In this search, the setting that changes is the strain along [010] under uniaxial stress, and the goal is a density of 6.24 g/cm³ for Ga2InN3 (Cm), within 0.01 g/cm³. All runs use PW91 in SIESTA 5.4.2. It helps to keep in mind that the calculations cover just -3, -2, -1 and 0 %, and nothing beyond these settings.

The first run, at 0 %, gives 6.18 g/cm³. With the current result too low, physics offers a clear hint: stretching a crystal usually lowers its density. Following that hint, the search moves to -2 %, which gives 6.24 g/cm³. That result lies within the tolerance, and the search ends here, after two runs.